Which strain along [1-100] under uniaxial stress gives GaN (wurtzite) a transverse strain of -0.48 %, within 0.06 %? This is determined with PET-OMat-S in UPET. Calculations can be run at -3, -1.5, +1.5 and +3 % only.

At +1.5 % the result is -0.31 %.

The value so far is too high. Since a crystal that is stretched in one direction usually shrinks across it, the next run uses +3 %, which gives -0.62 %. The search ends without a match. The results for +1.5 % and +3 %, which are neighbours, bracket -0.48 %, yet both fall outside the tolerance. The closest is +3 % at -0.62 %, and linear interpolation puts the target near +2.3 %.